## Searching among crystals that contain magnesium for a chosen band gap

Which of 10 crystals that contain magnesium has a band gap of 4.494 eV, within 0.200 eV? To answer this, LDA calculations are run in Quantum ESPRESSO 7.5 on one candidate after another. All structures entering these calculations had previously been relaxed with PBEsol.

The known values of the mean atomic mass for the candidates are collected in the following table.

```
candidate   structure  mean atomic mass (u)
K2Mg2SbAs        Imma                  53.9
Mg4AuAs3        P-6m2                  64.9
Mg3NiO4         Pm-3m                  24.5
Mg2Hg3Te5        Imm2                 128.8
Mg2Zn2SeS3       P3m1                  44.3
MgSiO3           C2/c                  20.1
MgZnCd2O4        P3m1                  47.3
MgO         rock salt                  20.2
MgMn3C          Pm-3m                  40.2
Mg2CrSeO8        Amm2                  25.6
```

For crystals that contain magnesium, it is known from earlier results that the mean atomic mass and the band gap mostly move in opposite directions: those with a higher mean atomic mass tend to have a smaller band gap. This served as a guide in choosing.

For K2Mg2SbAs, the first candidate, the band gap is 1.098 eV. As this is below the target, the next candidate is MgSiO3, whose mean atomic mass of 20.1 u is lower. Its calculation yields 4.550 eV. This value meets the target within the tolerance, so this crystal is the one being looked for.